The shear modulus of crystals that contain potassium: a screening

This search goes through 13 crystals that contain potassium to find a shear modulus of 28.22 GPa, within 5.00 GPa. We calculate the shear modulus with PBEsol in the unnamed code for one crystal at a time.

We know the mean nearest-neighbour distance of each candidate from earlier calculations, and the table shows these values.

```
candidate	structure	mean nearest-neighbour distance (Å)
Rb2KTaNb2O9	P3m1	2.086
K2Na3F5	I4/mmm	2.324
K3Ta2NbO9	P4/mmm	2.157
K2Na3I5	I4/mmm	3.207
KCoF3	cubic perovskite	2.183
KMg2GaS4	I-42m	2.415
KAgTe	P4/nmm	3.080
K5Ba2Sb3	I4/mmm	3.576
ThK2F6	P-62m	2.396
K4CdAs2	R-3m	2.973
KLaMoO4	P4/nmm	2.127
RbKNb2O6	P4/mmm	2.168
RbKBi2F8	P2/m	2.381
```

Earlier results for crystals that contain potassium guide the search. In these crystals, the shear modulus is mostly lower when the mean nearest-neighbour distance is larger.

Starting with KAgTe, we find a shear modulus of 11.96 GPa.

The value falls short, so the search moves to a smaller mean nearest-neighbour distance. K4CdAs2, at 2.973 Å, returns 7.80 GPa.

Here the rule of thumb fails: K4CdAs2 moves away from the target, which shows that the mean nearest-neighbour distance is only part of the picture. A smaller mean nearest-neighbour distance should raise the value, so we try ThK2F6 (2.396 Å) and find 20.13 GPa.

Since the value is too low, we choose K2Na3F5, with a smaller mean nearest-neighbour distance of 2.324 Å. The calculation gives 22.25 GPa.

A smaller mean nearest-neighbour distance should raise the value, so we try KCoF3 (2.183 Å) and find 31.20 GPa.

KCoF3 meets the target with 31.20 GPa, after five runs.